## Finding the biaxial strain in the (0001) plane that gives Ti3Co3Si2Ge (P-62m) the wanted in-plane stress

The goal is an in-plane stress of 1.097 GPa for Ti3Co3Si2Ge (P-62m), with a tolerance of 0.300 GPa, and the setting we vary is the biaxial strain in the (0001) plane. Each run is a MACE-MPA-0 calculation in MACE 0.3.16. We can only run the calculation at a fixed set of settings, namely -1.6, -0.8, +0.8 and +1.6 %.

So first we try -1.6 %. That gives -3.216 GPa. The value so far is too low. We know that more stretching needs more tensile stress, so the next setting should lie on the side that corrects this. That points to -0.8 %, which gives -1.489 GPa. If we draw a straight line through the last two runs, it reaches the target at about +0.40 %. The nearest setting we can use is +0.8 %, and that gives 1.296 GPa. That meets the target of 1.097 GPa within the tolerance. The search took three runs in total.

The runs from the steps above are collected in the table below, in order.

| strain (%) | in-plane stress (GPa) |
|---|---|
| -1.6 | -3.216 |
| -0.8 | -1.489 |
| 0.8 | 1.296 |